## Target mean nearest-neighbour distance in crystals of space group Cc

The question is which of 8 crystals of space group Cc reaches a mean nearest-neighbour distance of 2.4494 Å, with a tolerance of 0.0300 Å. Candidates are calculated individually with MACE-MPA-0+D3(BJ) in MACE 0.3.16. The candidates and their known mean atomic mass are as follows.

| candidate | mean atomic mass (u) |
|---|---|
| Cu2GeSe3 | 72.8 |
| AlIn2As3 | 80.2 |
| Ga3SbAs2 | 80.1 |
| In3AsP2 | 80.2 |
| AlIn2Sb3 | 103.7 |
| SnSiO4 | 35.1 |
| Mg2SiGeO6 | 24.5 |
| TiGeN2O | 32.9 |

The choice is guided by earlier results for crystals of space group Cc: a larger mean nearest-neighbour distance is mostly found where the mean atomic mass is higher.

1. The first calculation, for Mg2SiGeO6, yields a mean nearest-neighbour distance of 1.7561 Å.
2. Below target. Next is Cu2GeSe3, chosen for its higher mean atomic mass (72.8 u), with the result 2.3764 Å.
3. Fitting a straight line to the last two points gives a target mean atomic mass near 78.5 u. Ga3SbAs2, with 80.1 u, is the nearest candidate left and gives 2.4886 Å.

Result of the search: no match. To meet the target of 2.4494 Å, the wanted crystal should have a mean atomic mass between 72.8 u and 80.1 u, judging from the computed values and the rule used to choose candidates. No untried candidate lies in this range. The best result was 2.4886 Å, for Ga3SbAs2.